The question here is at which pressure the lattice parameter a of NbSi3Ge2C2 (Amm2) reaches 3.6056 Å, within 0.0080 Å. We answer it with PBEsol calculations in Quantum ESPRESSO. Runs can only be done at the following settings: 0, 2.5, 5 and 10 GPa.

The first run, at 2.5 GPa, gives 3.6491 Å. Running 10 GPa next gives 3.5897 Å. The choice of side comes from the fact that pressure usually shortens the lattice parameters, and the value before it was too high.

With 2.5 GPa and 10 GPa on either side of the target, 5 GPa is the natural next step. It gives 3.6283 Å. The search ends without a match. The target of 3.6056 Å lies between the results for 5 GPa and 10 GPa, which are neighbouring settings, but neither result is within the tolerance. The closest is 10 GPa with 3.5897 Å. A straight line between the two results would reach the target at about 7.9 GPa.

All runs mentioned so far are listed below in the order they were carried out.

```
pressure (GPa)   a (Å)
2.5             3.6491
10              3.5897
5               3.6283
```